Which biaxial strain in the (001) plane gives the wanted Poisson's ratio for Sn (diamond)

The Poisson's ratio of Sn (diamond) should come to 0.255, within 0.001. The question is which biaxial strain in the (001) plane achieves this. Runs with PBEsol in Quantum ESPRESSO are used to find out. Settings are fixed in advance. They are 0, +1.5, +3 and +4.5 %, and runs are possible at these only.

The opening run uses 0 %. It yields 0.285. No setting lies past the one used first. That first value was too high. The search can therefore move in one direction only. It moves to +1.5 %, which gives 0.273.

The last step went the right way. It did not go far enough. The next run is at +3 %. It gives 0.262. The last two runs suggest, on a straight line, a setting of about +4.0 %. The nearest available one is +4.5 %. At +4.5 %, the value is 0.255. The target is met. The search ends here, after four runs.